Selection among films that contain bismuth by band gap

The search covers 8 films that contain bismuth. Target: a band gap of 2.36 eV, tolerance 0.09 eV. Each candidate is calculated separately with r2SCAN in the unnamed code. Mean nearest-neighbour distance for each candidate, from earlier calculations:

```
candidate        crystal structure                     film  mean nearest-neighbour distance (Å)
Bi2As(11-20)                     –  14 Å, As at the surface                                2.715
SrAgBiSe3(010)              P2_1/m                    6.3 Å                                2.724
InSnBi(100)                   I4mm                    5.4 Å                                3.157
GaInBiAs(11-20)                R3m                    6.6 Å                                2.568
Ba2FeBiO6(110)               Fm-3m                   11.7 Å                                2.061
NbBiO4(110)                 Cmc2_1                    3.8 Å                                1.952
GaBiO3(001)                   Pcca                   19.8 Å                                1.903
BiAsSe(110)                   Pnma                    7.0 Å                                2.595
```

Earlier results for films that contain bismuth show that a larger mean nearest-neighbour distance mostly goes with a smaller band gap. This guides the choice among films that contain bismuth. Candidate 1: SrAgBiSe3(010). Result: 1.12 eV. The result is below the target, so the next candidate has a smaller mean nearest-neighbour distance: Ba2FeBiO6(110), at 2.061 Å. It gives 0.00 eV. Against the rule of thumb, Ba2FeBiO6(110) moved the result away from the target. The mean nearest-neighbour distance does not determine the outcome alone. The search goes on. To raise the value, a crystal with a smaller mean nearest-neighbour distance is taken: GaBiO3(001), at 1.903 Å. Its result is 2.34 eV. GaBiO3(001) meets the target with 2.34 eV, after three runs.